The biaxial strain in the (001) plane at which the in-plane stress of FeCoCuPd (Pmmm) reaches 4.4 GPa, within 0.9 GPa, was sought by calculations at the PBEsol level with GPAW. Runs are available at -3, -1.5, +1.5 and +3 % only.

At −3 %, a value of −10.8 GPa was obtained in the first run.

A value that is too low has been obtained up to this point. Since more stretching needs more tensile stress, the setting −1.5 % is selected next, and the result is −4.8 GPa.

According to a straight line through the last two runs, the target lies at about +0.8 %. The closest setting available, +1.5 %, gave 3.9 GPa.

This lies within the tolerance, and the search is ended.